This study identifies, by calculation, the biaxial strain in the (001) plane required for the density of Si3GeC2 (Imm2) to equal 4.048 g/cm³ within 0.010 g/cm³. All runs use PBEsol as implemented in SIESTA. The settings considered here are limited to -4.5, -3, -1.5 and 0 %.

An initial run at 0 % yields 3.813 g/cm³. The present value is too low. Because stretching a crystal usually lowers its density, the appropriate next setting is −1.5 %, and this yields 3.886 g/cm³. A linear estimate from the two latest runs gives approximately −4.8 %. Running at the nearest available setting, −4.5 %, yields 4.045 g/cm³. Agreement with 4.048 g/cm³ is thus achieved within the tolerance, concluding the search after three runs.